The aim is to find the biaxial strain in the (001) plane at which VAsO5 (P-1) has a volume per atom of 15.5 Å³, to within 0.1 Å³. Calculations use PBE+D3(BJ) in VASP. The available settings are 0, +1, +2 and +3 %. No other settings can be run.

A first calculation at 0 % yields 14.9 Å³. The value so far is too low. Since stretching a crystal usually gives it more volume, the next setting is +1 %. It gives 15.2 Å³. A straight line through the last two runs reaches the target at about +2.0 %. The nearest available setting is +2 %. It gives 15.5 Å³. The target is met within the tolerance, and the search is complete.